Our question concerns NbP (I4_1md): which biaxial strain in the (001) plane yields a volume per atom of 15.95 Å³ within 0.03 Å³? We proceed by running r2SCAN calculations in VASP. Since calculations could be done at -3, -2, -1 and 0 % only, the question must be answered among these values.

The first run, at -1 %, gives 15.76 Å³. Because stretching a crystal usually gives it more volume and the current value is too low, the search moves to 0 %. The result there is 15.93 Å³. We have thus reached 15.95 Å³ within the tolerance, and the search finishes here.